This search varies the thickness of a film with (100) faces for NiCu (C2/m). The target mean nearest-neighbour distance is 2.442 Å, within 0.001 Å. Each run is a calculation with PET-OMat-S in UPET. Only the settings 4, 8.1, 12.1 and 16.2 Å can be computed.

At 12.1 Å, the first run gives 2.460 Å. The value so far is too high. A second run follows at 16.2 Å, to see which way to go. Result: 2.463 Å.

This moved away from the target. Going the other way, to 8.1 Å, gives 2.455 Å. The value moved toward the target but did not reach it. So the run at 4 Å goes further. It gives 2.442 Å. This lies within the tolerance. The search is complete after four runs.